The aim here is to find the pressure at which RbMnCuN2 (P-4m2) has a maximum atomic spin moment of 2.603 μB, give or take 0.007 μB. Each run uses PBE in Quantum ESPRESSO 7.5. Runs can be done only at 0, 1.5, 3, 4.5 and 6 GPa, and at no other settings.

We start at 0 GPa, which gives 2.656 μB. Run one used an extreme setting, and its value was too high. That leaves settings on one side only, and 3 GPa comes next, giving 2.589 μB. One result is on each side of the target, at 0 GPa and 3 GPa. The run at 1.5 GPa in between comes out at 2.622 μB. The target of 2.603 μB lies between what 1.5 GPa and 3 GPa give, and those two are neighbours, so no setting remains to try. Neither result is within tolerance. The best available is 3 GPa with 2.589 μB, and linear interpolation suggests about 2.4 GPa.

All of the runs above appear in the following table, in order of execution.

```
pressure (GPa)	max. spin moment of an atom (μB)
0	2.656
3	2.589
1.5	2.622
```